This search fixes the biaxial strain in the (0001) plane for which HfFe2 (P6_3/mmc) reaches a density of 12.20 g/cm³, give or take 0.03 g/cm³. Calculations: PBEsol, VASP. The only settings we can calculate are -2, -1, 0, +1 and +2 %.

We start at 0 % and get 11.90 g/cm³. We know that stretching a crystal usually lowers its density. With the value too low, the next setting is −1 %, and it returns 12.05 g/cm³. A straight line through the last two runs reaches the target at about −2.0 %. The nearest available setting is −2 %, and it gives 12.21 g/cm³. The value is close enough to 12.20 g/cm³, so the search closes after three runs.